Matching a required volume per atom among crystals that contain zinc

Of 13 crystals that contain zinc, one is sought whose volume per atom comes to 12.0 Å³, within 0.6 Å³. Each candidate is calculated in turn with CHGNet 0.3.0 in the chgnet package. The mean atomic mass of each candidate is already known:

\begin{tabular}{lrr}
\hline
candidate & structure & mean atomic mass (u) \\
\hline
Zn4Se3S & Pm-3m & 66.31 \\
MgZn2O3 & P6\_3mc & 33.84 \\
Zn2SeS & R3m & 60.45 \\
MgZnAl4O8 & F-43m & 23.26 \\
Zn5Te2Se2S & Imm2 & 77.21 \\
ZnCdGeO4 & Pmc2\_1 & 44.92 \\
Mg2ZnCd2HgTe6 & C2 & 108.75 \\
ZnSe & P6\_3mc & 72.18 \\
Zn2GeSnP4 & I-4 & 55.75 \\
TiZn & CsCl type & 56.62 \\
ZnNi & CsCl type & 62.04 \\
ScZn4InO7 & P6\_3/mmc & 41.02 \\
ErZn & CsCl type & 116.32 \\
\hline
\end{tabular}

For crystals that contain zinc, earlier results link a higher mean atomic mass to a larger volume per atom in most cases. The choice of the next candidate follows this trend.

1. For the first candidate, ScZn4InO7, the volume per atom comes out as 12.8 Å³.
2. To lower the result, a crystal with a lower mean atomic mass is taken: MgZn2O3 (33.84 u). Its result is 12.3 Å³.

This crystal meets the target of 12.0 Å³ within the tolerance and is the one that was looked for.